Aim of this experiment: find the share of Se replaced by Te that brings the volume per atom of PdSe (NiAs type) to 18.8 Å³ (tolerance 0.2 Å³). Method: PET-OMat-S, as implemented in UPET. In this protocol, the allowed settings are fixed to 0, 16.7, 50, 83.3 and 100 %. Intermediate settings cannot be run.

We start at 83.3 % and obtain 21.5 Å³. Too high. To learn the direction, we make a second run at 100 %, which yields 22.0 Å³. Wrong direction. A run on the other side, at 50 %, gives 20.5 Å³.

Since the last step moved toward the target but fell short, we continue in the same direction to 16.7 %, which yields 19.3 Å³. The last two runs, joined by a straight line, point to roughly 3 %. At 0 %, the nearest setting available, the result is 18.7 Å³. This lies within the tolerance around the target of 18.8 Å³, so the search ends after five runs.